We search 8 crystals that contain lead for an elastic constant C12 of 56.96 GPa, allowing 3.00 GPa either way. One candidate at a time, the elastic constant C12 is calculated with rVV10 in VASP 6.6.1.

For each candidate, the mean nearest-neighbour distance is already known from earlier calculations. The values are collected in the following table.

```
candidate          structure  mean nearest-neighbour distance (Å)
TiSnPb2O6               P4mm                                 2.08
Pb3I5Br                 P3m1                                 3.24
PbZrO3      cubic perovskite                                 2.27
GePbO2                P4/nmm                                 2.24
CdPbS2                P4/mmm                                 2.90
SnPbO3      cubic perovskite                                 2.24
PbSb2Te2S2              R-3m                                 3.01
GePbC2                 P-6m2                                 2.06
```

Earlier results for crystals that contain lead show that those with a larger mean nearest-neighbour distance mostly have a lower elastic constant C12. We use this to guide the choice among the candidates.

First up is PbZrO3. Its elastic constant C12 is 87.33 GPa.

We are too high, which points to a crystal with a larger mean nearest-neighbour distance. With 2.90 Å, CdPbS2 fits, and it gives 55.14 GPa.

This is the crystal we were looking for.